This search looked for a density of 5.8 g/cm³, within 0.1 g/cm³, among 12 crystals that contain selenium. The density was computed candidate by candidate with PET-OMat-S in UPET 0.3.1.

The table below gives the known mean atomic mass of every candidate.

| candidate | mean atomic mass (u) |
|---|---|
| Pb5Te2Se3 (R-3m) | 152.81 |
| GaCu2AgSe4 (I-42m) | 77.57 |
| CdPb3Se4 (R-3m) | 131.24 |
| ZnBeTeSe (R3m) | 70.24 |
| Pb3TeSeS (P3m1) | 143.37 |
| Pb8Te3Se4S (P3m1) | 149.27 |
| Pb4TeSeS2 (P3m1) | 137.44 |
| Hg2TeSe (R-3m) | 151.94 |
| CaCdSeS (Pmm2) | 65.88 |
| Zn2Cd2Hg2Se3S3 (Pc) | 90.82 |
| Mg5Zn2Se7 (Immm) | 57.51 |
| Zn2PbSeS2 (I-4m2) | 80.18 |

Earlier results for crystals that contain selenium showed that those with a higher mean atomic mass mostly had a higher density. This trend guided the choice of candidates.

The search began with CdPb3Se4, which gave 7.7 g/cm³. Too high. A lower mean atomic mass was sought, and Zn2Cd2Hg2Se3S3, at 90.82 u, gave 5.8 g/cm³. The match was found here, after two runs.